We search 10 crystals that contain germanium for a minimum direct gap of 2.04 eV, allowing 0.10 eV. One candidate at a time is calculated with PBE+D3(BJ) in VASP 6.6.1. The crystal structures had been relaxed with PBE before these calculations. For all candidates, the mean atomic mass is known in advance:

| candidate | structure | mean atomic mass (u) |
|---|---|---|
| GeSn3O8 | Immm | 46.40 |
| GeSnO4 | Cmmm | 42.56 |
| SiGeO4 | C222_1 | 27.45 |
| Na4GeCS6 | Cm | 30.75 |
| GeSnO4 | P-42_1m | 42.56 |
| Si2GeO6 | C222 | 24.98 |
| SiGe3O8 | P2 | 31.16 |
| GeO2 | P3_121 | 34.88 |
| SiGeO4 | P-42_1m | 27.45 |
| Ag4GeCS6 | Cm | 59.04 |

Earlier results hold a useful trend for crystals that contain germanium. Their minimum direct gaps mostly fall as their mean atomic masses rise, so a higher mean atomic mass points to a smaller minimum direct gap, and this guides the choice.

Starting with GeSn3O8, the minimum direct gap comes out as 0.64 eV. Too low, so we move to a lower mean atomic mass. For SiGe3O8, with 31.16 u, the result is 2.11 eV. That meets the tolerance. The search ends here after two runs.